Finding a target mean nearest-neighbour distance among crystals that contain potassium

We look for a mean nearest-neighbour distance of 2.6104 Å, within 0.0400 Å, among 12 crystals that contain potassium. Each candidate is calculated in turn with PBEsol in VASP. For every candidate the mean atomic mass is known in advance. It is given in the table below.

| candidate | mean atomic mass (u) |
|---|---|
| KNb2AlO6 (I-42m) | 34.79 |
| KLi3I4 (Pm-3m) | 70.94 |
| KBa2Nb3O9 (P-3m1) | 49.10 |
| K3AgCl4 (Pm-3m) | 45.87 |
| K4TaNb3S12 (R3m) | 50.04 |
| KSbO2 (C2/c) | 48.21 |
| RbKMnF4 (I4mm) | 36.50 |
| K2HBrO (P2_1/m) | 35.02 |
| KLiNbCl6 (F-43m) | 39.07 |
| RbKAu2 (Heusler) | 129.63 |
| KPtF3 (cubic perovskite) | 58.23 |
| K10Au2AsP3 (P3m1) | 59.55 |

In previous results for crystals that contain potassium, the mean nearest-neighbour distance is mostly larger when the mean atomic mass is higher. That trend guides which candidate to try. Candidate 1 is K10Au2AsP3. The calculation gives 2.9205 Å. The result is too high. We move to a crystal with a lower mean atomic mass, KLiNbCl6 (39.07 u), which gives 2.6153 Å. So this crystal meets the target 2.6104 Å, and no further candidates need to be checked.